Volume per atom as a selection criterion for crystals of space group P3m1

From a set of 13 crystals of space group P3m1, a crystal with a volume per atom of 38.82 Å³, allowing a deviation of 0.50 Å³, is to be found. Each candidate is calculated individually in Quantum ESPRESSO at the rev-vdW-DF2 level. The following table gives the known mean atomic mass of every candidate.

| candidate | mean atomic mass (u) |
|---|---|
| Ge2SbAsS5 | 56 |
| ZnPb2I6 | 138 |
| Si6GeC5 | 25 |
| GeTe | 100 |
| W4Te2Se3S3 | 110 |
| ZrSO | 46 |
| Ge2SbAsTe5 | 109 |
| WSnSe2S2 | 87 |
| Ge2SbAsSe5 | 82 |
| GeS | 52 |
| Zr2Sn3Se5S5 | 73 |
| W2Te2SeS | 122 |
| Nb4Ge3Pb4C5 | 92 |

Earlier results for crystals of space group P3m1 show that those with a higher mean atomic mass mostly have a larger volume per atom. This is used to guide the choice of candidates. For Ge2SbAsS5, the first candidate, the calculated volume per atom is 21.28 Å³. A higher mean atomic mass is sought in the next candidate because the last result lies below the target. This leads to ZnPb2I6, with 138 u, which gives 38.58 Å³. This is within the tolerance around the target of 38.82 Å³, so this crystal is the one sought. The search is ended after two runs.